**Searching over the strain along [0001] under uniaxial stress for a wanted uniaxial stress of Y2InN3 (P-3m1)**

We look for the strain along [0001] under uniaxial stress at which Y2InN3 (P-3m1) has a uniaxial stress of 3.4 GPa. A result within 0.6 GPa of this counts as a match. All runs use LDA in Quantum ESPRESSO. Before we look for an answer, keep in mind that calculations can only be run at a fixed set of settings, namely -2, -1, +1 and +2 %.

The search starts at -1 %, where the result is -2.9 GPa. Let us use what we know from physics. The current value is too low, and more stretching needs more tensile stress. That points us toward +1 %, and the calculation gives 3.0 GPa. This is close enough to the target of 3.4 GPa, so the search ends after two runs.